# Search for the pressure that gives ZnCu2GeS4 (I-4) a target width of the top valence band

The question is at which pressure the width of the top valence band of ZnCu2GeS4 (I-4) reaches 1.06 eV, within 0.01 eV. Calculations with PBE in the unnamed plane-wave code answer it. The set of accessible settings is limited to 0, 0.9, 2.1 and 9 GPa.

The search starts at 0 GPa. The result is 0.86 eV. Run 1 used the outermost setting. The value was below the target. Settings past this end do not exist. The search therefore continues inward with 0.9 GPa. This run gives 0.88 eV. Drawing a straight line through the last two runs puts the target at about 9.00 GPa. The run is made at 9 GPa, as close as possible. It gives 1.06 eV. This value is within the tolerance around the target of 1.06 eV. The search is complete after three runs.